# Setting the density of AlRu (CsCl type) through control of share of Ru replaced by Co

The question addressed here is at which share of Ru replaced by Co the density of AlRu (CsCl type) equals 7.530 g/cm³ to within 0.090 g/cm³. Calculations with PBEsol in VASP 6.6.1 are used to answer it. The available runs are restricted to the settings 0, 33.3, 66.7 and 100 %.

The initial run is made at 66.7 % and gives 6.949 g/cm³. As the value is too low and its dependence on the setting is not yet known, the next run is placed at 33.3 %. It gives 7.507 g/cm³. The value is within the tolerance of the target, so the search stops here, after two runs in total.